## Protocol: finding a chosen density within a set of crystals of space group P6_3mc

This experiment searches 8 crystals of space group P6_3mc for a density of 9.7 g/cm³, allowing 0.2 g/cm³ either way. Each candidate is calculated separately with PBE+D3(BJ), using GPAW 26.7.0.

The following table lists the candidates with their mean atomic mass, which is known beforehand.

| candidate | mean atomic mass (u) |
|---|---|
| CdI2 | 122.07 |
| Zn2CdTe3 | 104.33 |
| AlGaBAs3 | 55.38 |
| TiTeSe | 84.81 |
| TaSbC2 | 81.68 |
| TaTe2 | 145.38 |
| WTeS | 114.50 |
| Ga2SeS | 62.62 |

A guide for the search comes from earlier results for crystals of space group P6_3mc. Within this group, a higher mean atomic mass mostly goes with a higher density.

The first run is for WTeS and gives 9.4 g/cm³.

Since the value is too low, the next crystal should have a higher mean atomic mass. The choice is CdI2, at 122.07 u, and it yields 5.7 g/cm³.

This runs against the rule of thumb: the result for CdI2 lies further from the target. The mean atomic mass is therefore not the only thing that matters, and the search proceeds. Because the last result falls short of the target, TaTe2 is taken next for its higher mean atomic mass of 145.38 u. Its result is 9.6 g/cm³.

With this the search is complete. This crystal meets the target of 9.7 g/cm³ within the tolerance.